Searching films that contain selenium for a target ionisation energy

We search 15 films that contain selenium for an ionisation energy of 4.60 eV, within 0.06 eV, calculating one candidate at a time with PBE in GPAW 26.7.0.

Earlier calculations already give the mean nearest-neighbour distance of each candidate, so we list them here.

```
candidate          crystal structure                    film  mean nearest-neighbour distance (Å)
Ga2Se3(010)                       Cc                  12.0 Å                                 2.40
Sn2SeS(100)                   Pmn2_1                   8.2 Å                                 2.63
PbSe(110)                  rock salt                  15.4 Å                                 2.99
ZnSe(110)                zinc blende                  12.2 Å                                 2.44
MgCdSeS(11-20)                   R3m                   6.3 Å                                 2.47
BaAg2SnSe4(010)                 I222                   3.9 Å                                 2.62
KNaSe(001)                      Pnma                   8.8 Å                                 2.97
NaBiTeSe(11-20)                  R3m                   6.5 Å                                 2.87
PtSnSe(001)                    P2_13                   9.5 Å                                 2.52
ZnCd2TeSe2(11-20)               P3m1                   4.4 Å                                 2.54
Na3PSe4(100)                 P-42_1c                  11.1 Å                                 2.51
MgZnSe2(11-20)                  P3m1                   6.2 Å                                 2.46
NaCr2HgSe4(11-20)                  –  8 Å, Hg at the surface                                 2.60
ZnHgTeSe(11-20)                  R3m                   4.4 Å                                 2.53
Cd3TeSeS(010)                   Imm2                   4.4 Å                                 2.58
```

We lean on a trend from earlier results. In films that contain selenium, the ones with a larger mean nearest-neighbour distance mostly show a lower ionisation energy, and that tells us where to look. Our first calculation, for MgZnSe2(11-20), gives an ionisation energy of 5.90 eV. That is too high, so we pick a crystal with a larger mean nearest-neighbour distance: NaBiTeSe(11-20), at 2.87 Å, which gives 4.58 eV. That is the one we want, so we stop the search after two runs.